To find the share of Be replaced by Mg that gives Be5CdTe6 (P31m) a lattice parameter a of 7.2977 Å (within 0.0400 Å), we ran a series of PET-OMat-S calculations in UPET. For this question, the choice is limited to 0, 20, 60, 80 and 100 %, since those are the only settings at which runs are possible.

A first calculation at 0 % returns 7.1164 Å. Starting from an extreme setting, the first result was too low. Settings on that side are exhausted by definition, so we move inward to 60 %. The result there is 7.6127 Å. A linear estimate from the last two runs puts the target near 22 %. We run at 20 %, the closest available setting, and get 7.2842 Å. This falls inside the tolerance, so no further runs are needed. In total the search took three runs.